This section seeks, among 11 crystals of four elements, a crystal whose shear modulus equals 61.7 GPa to within 3.0 GPa, with each candidate calculated in turn using MACE-MPA-0 as implemented in MACE.

Earlier calculations have already provided the volume per atom for every candidate, and these values are collected below.

```
candidate,volume per atom (Å³)
Ba6AlGaO10 (I-42m),17.913
Hf4CoIr3Sb4 (P-43m),20.505
ScAlGa2O6 (R-3),10.531
Mg3GaInO6 (R3m),12.202
HfGe2SnO8 (Cm),12.517
Zn4CdHg3Se8 (R3m),27.085
ScCuSO (Pmm2),14.745
Cs4VInP4 (I222),35.155
TiAlFeCo (F-43m),12.294
ScPb2SbO6 (P4/mmm),13.838
Na2Mn2BiAs (P4mm),23.305
```

For crystals of four elements, earlier results indicate that a larger volume per atom mostly comes with a lower shear modulus. This relation is used to direct the search.

The search opens with TiAlFeCo, for which the shear modulus comes to 111.7 GPa. The result is too high, so a candidate with a larger volume per atom is needed, and Na2Mn2BiAs, at 23.305 Å³, gives 15.9 GPa. A linear estimate based on the last two results suggests a volume per atom of about 18.041 Å³. Of the remaining crystals, Ba6AlGaO10 (17.913 Å³) lies nearest to this, and its result is 19.1 GPa. The result lies below the target, so the next candidate should have a smaller volume per atom. This is HfGe2SnO8, whose volume per atom is 12.517 Å³, and it yields 59.7 GPa. This is accordingly the crystal that the search set out to find.